At which biaxial strain in the (0001) plane does the band gap of BiSbTeSe2 (R3m) come to 0.374 eV, within 0.005 eV? This is determined here by calculations with PBE+D3, carried out in GPAW. Before these calculations, all structures were relaxed with PBE+D3(BJ). Only the settings -1.2, 0, +1.2 and +2.4 % were available for the runs.

We start at +1.2 %, where the calculation yields 0.306 eV. To learn which way the value moves, a second run is made at +2.4 %, since the result so far is too low. This run gives 0.275 eV. From the last two runs, a linear estimate puts the target at about −1.4 %. The closest setting available is −1.2 %, and there the result is 0.374 eV. That value is close enough to the target of 0.374 eV, and no further runs are needed.